The aim is to identify, among 8 crystals of space group P-4m2 that contain phosphorus, a crystal whose formation energy is -0.0627 eV/atom within 0.0100 eV/atom. Calculations with RPA@r2SCAN in VASP 6.6.1 are performed on one candidate at a time. The calculations rest on crystal structures obtained beforehand by relaxation with r2SCAN. The candidates and their known values of the mean atomic mass are presented in the following table.

| candidate | mean atomic mass (u) |
|---|---|
| B2SbP | 43.6 |
| GaAlP2 | 39.7 |
| In2BiP | 117.4 |
| B2AsP | 31.9 |
| CdSiP2 | 50.6 |
| CdGeP2 | 61.7 |
| B2PN | 16.7 |
| CdSnP2 | 73.3 |

Prior results for crystals of space group P-4m2 that contain phosphorus suggest that the formation energy is mostly higher where the mean atomic mass is higher, and the search makes use of this relation. The initial candidate, GaAlP2, gives a value of -0.6651 eV/atom. Because this value is below the target, the next calculation concerns In2BiP, whose mean atomic mass is higher, at 117.4 u. It returns -0.0683 eV/atom. Accordingly, this is the crystal sought, and no further candidates need to be examined.